For Mo10Si3Ge3 (Fmm2), the density should come to 9.012 g/cm³, within 0.005 g/cm³. Calculations with MACE-MPA-0 in MACE determine the strain along [100] under uniaxial stress needed. Calculations are available only at the following settings: -2.4, -1.6, -0.8 and 0 %.

Starting at 0 %, the run gives 8.976 g/cm³. The value so far is too low. Since stretching a crystal usually lowers its density, the next run moves to −1.6 %, which gives 9.048 g/cm³.

The last two runs, joined by a straight line, point to about −0.80 %. The run at −0.8 %, the nearest setting, gives 9.013 g/cm³. That falls within the tolerance, which ends the search. It took three runs in total.